The aim is to find, among 15 crystals that contain aluminium, one with a minimum direct gap of 1.437 eV, to within 0.200 eV. Candidates are calculated one after another with optB88-vdW, using SIESTA. These values rest on structures relaxed earlier with PBE. The table below gives the known mean atomic mass of each candidate.

```
candidate	structure	mean atomic mass (u)
Al5In2BN8	P3m1	30.5
CaLaAlO4	I4mm	38.6
AlGaBN3	P3m1	24.9
AlCuO2	P6_3/mmc	30.6
Al3InO6	R3	29.2
AlGaInP3	Imm2	50.7
AlGa2As3	Imm2	65.2
Al5GaN6	P31m	24.1
La2YAlO6	P4/mmm	49.0
SrHfAl2O6	P4/mmm	41.6
Al2SiO5	Cmcm	20.3
Al5GaSb6	P31m	77.9
Al2O3	R-3c	20.4
Al2B3Sb5	I-4m2	69.5
LiAlS2	R3m	24.5
```

Among crystals that contain aluminium, a higher mean atomic mass has mostly gone with a smaller minimum direct gap in earlier results. The search uses this to pick candidates.

Candidate 1 is SrHfAl2O6. The calculation gives 2.709 eV.

Since the value lies above the target, we take La2YAlO6, whose mean atomic mass is higher at 49.0 u. Its result is 1.926 eV.

A linear estimate through the last two points gives a mean atomic mass of about 53.6 u. The remaining crystal closest to that is AlGaInP3, at 50.7 u. It comes out at 1.419 eV.

So this crystal meets the target 1.437 eV, and no further candidates need to be checked.